# Finding the strain along [001] under uniaxial stress that gives HfTiCN (P4/mmm) the wanted Fermi velocity

For HfTiCN (P4/mmm), the strain along [001] under uniaxial stress is varied until the Fermi velocity is 6.312 ×10⁵ m/s within 0.010 ×10⁵ m/s. Each run is a PBE calculation in Quantum ESPRESSO. We can run at -1.6, -0.8, 0, +0.8 and +1.6 %, nothing in between.

Run one is at -1.6 % and gives 6.468 ×10⁵ m/s.
First run at an end of the range: too high. Remaining settings all lie on one side, and 0 % is next, with 6.363 ×10⁵ m/s.
Drawing a straight line through the last two results puts the target near +0.78 %. Next run at +0.8 %, the nearest available, gives 6.313 ×10⁵ m/s.
Close enough to 6.312 ×10⁵ m/s, and the search stops here.